Finding the strain along [010] under uniaxial stress that gives AlIn2Se3 (P1) the wanted band gap

The task is to find the strain along [010] under uniaxial stress that brings the band gap of AlIn2Se3 (P1) to 0.61 eV, within 0.01 eV, using rev-vdW-DF2 in VASP. The runs available to us cover 0, +1.2, +2.4 and +3.6 %, and nothing in between.

First we try +2.4 %, which gives 0.52 eV. The result is too low. To find out which way to go, we need a second point, taken at 0 %, and it comes out at 0.69 eV. If the change were linear, the target would be at about +1.1 %. Nearest to that is +1.2 %, and the run there gives 0.61 eV. Close enough to 0.61 eV, and the search ends after three runs.

All the runs just described are collected below, in the order they were carried out.

```
strain (%)	band gap (eV)
2.4	0.52
0	0.69
1.2	0.61
```